### Crystal selection by maximum zone-centre phonon frequency without LO shift among crystals of three elements

Objective: identify which of 12 crystals of three elements has a maximum zone-centre phonon frequency without LO shift of 321.38 cm⁻¹, within 20.00 cm⁻¹. The maximum zone-centre phonon frequency without LO shift is calculated for one candidate at a time with MACE-MPA-0 in MACE. Values of mean nearest-neighbour distance for all candidates are available from earlier calculations and are given in the table.

```
candidate     structure  mean nearest-neighbour distance (Å)
Zn3BiP             Pmm2                                 2.55
Si5Ge6Pb             Cm                                 2.44
AlCu2Mo           F-43m                                 2.59
TiVC             P4/nmm                                 2.03
Mn2Ni3Pd3         P-4m2                                 2.62
CaZrO3               Cm                                 2.11
MgCu3O4           P-43m                                 1.97
TaVB4              Pmma                                 1.94
ZnAlAu     half-Heusler                                 2.63
Ti4GeC3           P-43m                                 2.12
BiSbSe4            Cmmm                                 2.77
AlPN2               R3m                                 1.86
```

Selection rule, valid for crystals of three elements: a larger mean nearest-neighbour distance mostly indicates a lower maximum zone-centre phonon frequency without LO shift, according to earlier results.

Starting with Zn3BiP, the calculation yields a maximum zone-centre phonon frequency without LO shift of 260.04 cm⁻¹.

The value is too low. Si5Ge6Pb, with its smaller mean nearest-neighbour distance of 2.44 Å, is calculated next and yields 319.04 cm⁻¹.

This is the crystal that was looked for. No further candidates are examined.